The question was at which pressure the longitudinal speed of sound of HgTe (zinc blende) came to 2.92 km/s, within 0.02 km/s. This was answered by PBEsol calculations in VASP 6.6.1. Settings available for the runs: 0, 2, 4, 6 and 8 GPa. Nothing in between could be run.

Started at 6 GPa. Result: 3.12 km/s. Too high. With only one point the direction was not known, so a second run followed at 4 GPa, giving 3.03 km/s. Fitting a straight line to the last two runs gave about 1.6 GPa. The closest setting on hand, 2 GPa, was run next and gave 2.92 km/s. The result lay within the tolerance, so the search stopped there.

The full list of runs, in order of execution, is given below.

\begin{tabular}{lr}
\hline
pressure (GPa) & longitudinal speed of sound (km/s) \\
\hline
6 & 3.12 \\
4 & 3.03 \\
2 & 2.92 \\
\hline
\end{tabular}